Which of 9 crystals that contain selenium has a minimum direct gap of 0.832 eV, within 0.020 eV? We calculate the minimum direct gap one candidate at a time with revTPSS in VASP 6.6.1. A relaxation with r2SCAN+rVV10 provides the crystal structures for these calculations.

The table below lists the mean atomic mass of each candidate, which is already known.

```
candidate   structure  mean atomic mass (u)
HfPt2SnSe8       P2/m                109.93
Ge2SeS         Pmn2_1                 64.07
Sn4TeSeS2          Pm                 93.19
Ge4TeSeS2          Pm                 70.15
Mo4Te4Se3S         Pm                 96.93
Pb2SeS         P4/nmm                131.36
Pb4TeSeS2          Pm                137.44
PtSnSe2S2        C2/m                 89.31
Mo4Te4Se3S         Cm                 96.93
```

Among crystals that contain selenium, a higher mean atomic mass mostly goes with a smaller minimum direct gap, according to earlier results. The search uses this to pick candidates. First we calculate Mo4Te4Se3S (Cm) and obtain 1.024 eV. The result is too high, so we move to a crystal with a higher mean atomic mass: Pb2SeS, with 131.36 u. It gives 0.319 eV. By linear estimate from the last two results, the target lies near a mean atomic mass of 106.31 u. The closest remaining candidate, HfPt2SnSe8 at 109.93 u, gives 0.832 eV. This crystal meets the criterion, and the search closes.